The target is a density of 10.92 g/cm³ for Co3Cu4Pt (P3m1), within 0.02 g/cm³. We calculate with EAM in LAMMPS to locate the biaxial strain in the (0001) plane that gives it. Runs are available at 0, +0.8, +1.6 and +2.4 % and at no other setting.

The search begins at 0 %, which gives 11.03 g/cm³. It is known that stretching a crystal usually lowers its density. As the present result is too high, the search continues with +0.8 % and finds 10.92 g/cm³. This is within the tolerance, so the search ends.